This report tracks a search among 11 crystals of two elements for a density of 7.27 g/cm³ within 0.20 g/cm³, using PBE+D3(BJ) in VASP, one candidate per run.

The mean atomic mass of each candidate is already known:

| candidate | structure | mean atomic mass (u) |
|---|---|---|
| PtGe | Pnma | 133.86 |
| RuSi | CsCl type | 64.58 |
| Ag2O | Pn-3m | 77.25 |
| YSb | rock salt | 105.33 |
| InSe | R-3m | 96.90 |
| YHg | CsCl type | 144.75 |
| SiO2 | I-42d | 20.03 |
| TiTe2 | R-3m | 101.02 |
| PtSe2 | R3m | 117.67 |
| MnS | rock salt | 43.50 |
| PbI2 | CdI2 type | 153.67 |

In earlier results for crystals of two elements, the density is mostly higher where the mean atomic mass is higher. This is used to pick candidates. Starting with YHg, we obtain a density of 9.66 g/cm³. Too high. We move to a lower mean atomic mass and take PtSe2 (117.67 u), which gives 9.81 g/cm³. PtSe2 goes against the expected trend and lands further from the target, so more than mean atomic mass matters here. The search continues. Since the value is too high, we pick Ag2O, whose mean atomic mass is lower at 77.25 u. The result is 7.18 g/cm³. This crystal is therefore the one looked for. Search complete after three runs.